# Search over share of Na replaced by K for a target band gap of Na3SbS4 (I-43m)

The aim was to find the share of Na replaced by K that brings the band gap of Na3SbS4 (I-43m) to 1.93 eV, within 0.02 eV. I calculated it with PBE+D4 in CP2K 2026.2. My runs can be set up at 0, 33.3, 66.7 and 100 % and nowhere else.

The first run, at 100 %, gives 2.00 eV. My first run used a setting at one end of the range, and its value came out too high. That leaves only the settings on one side, so I ran 66.7 % next. It gives 1.93 eV. With 1.93 eV at 66.7 %, the target is met after two runs.